## Locating a wanted refractive index among crystals of space group P3m1

To find a refractive index of 2.1, within 0.1, among 10 crystals of space group P3m1, we evaluate the candidates one at a time with r2SCAN in the unnamed plane-wave code. The following table reports the band gap of each candidate as known from earlier calculations.

```json
[
  {"candidate": "Rb2KTa3O9", "band gap (eV)": 2.825},
  {"candidate": "Zn3PbS4", "band gap (eV)": 0.963},
  {"candidate": "Zn2CdTe3", "band gap (eV)": 1.342},
  {"candidate": "SiSnC2", "band gap (eV)": 1.982},
  {"candidate": "YGa2N3", "band gap (eV)": 1.718},
  {"candidate": "MgCdTe2", "band gap (eV)": 1.845},
  {"candidate": "Zn7CdS8", "band gap (eV)": 2.159},
  {"candidate": "Al5GaAs3P3", "band gap (eV)": 1.687},
  {"candidate": "Ga6AsP5", "band gap (eV)": 1.420},
  {"candidate": "AlGa2As2P", "band gap (eV)": 1.552}
]
```

The choice follows a trend from earlier results for crystals of space group P3m1: those with a larger band gap mostly have a lower refractive index. The first candidate is Zn2CdTe3, and its refractive index is 2.8. That is too high, so the next candidate has a larger band gap: Zn7CdS8, at 2.159 eV. It gives 2.3. The value lies above the target, and Rb2KTa3O9, with a larger band gap of 2.825 eV, comes next. The calculation yields 2.2. This matches the target of 2.1, and the search stops after three runs.